# Finding a target product of resistivity and mean free path among crystals that contain carbon

Among 12 crystals that contain carbon, one with a product of resistivity and mean free path of 13.73 ×10⁻¹⁶ Ω m², within 0.70 ×10⁻¹⁶ Ω m², was sought. Each candidate was calculated in turn with PBEsol in VASP. Earlier calculations had already given the Fermi velocity for every candidate, as shown in the following table.

| candidate | mean Fermi velocity (×10⁵ m/s) |
|---|---|
| NbCrCN (R3m) | 3.42 |
| TaC (rock salt) | 9.61 |
| Ti2AlC (R-3m) | 3.98 |
| LuC2 (I4/mmm) | 10.24 |
| AlWPC (P3m1) | 5.83 |
| TiWC (P3m1) | 2.20 |
| TiNbAsC (R3m) | 2.98 |
| TaNbCN (R3m) | 7.87 |
| ZrVC2 (P-6m2) | 4.10 |
| AlWC2 (P-6m2) | 7.90 |
| ZrHfAsC (P3m1) | 3.03 |
| NbVCN (R3m) | 4.67 |

For crystals that contain carbon, earlier results indicated that the product of resistivity and mean free path is mostly smaller where the Fermi velocity is higher. This was used to pick candidates.

The first candidate was NbCrCN, with a product of resistivity and mean free path of 12.54 ×10⁻¹⁶ Ω m². Since the value was too low, ZrHfAsC was calculated next, as its Fermi velocity of 3.03 ×10⁵ m/s was lower. The result was 13.70 ×10⁻¹⁶ Ω m². This crystal met the target of 13.73 ×10⁻¹⁶ Ω m² and was therefore the one sought.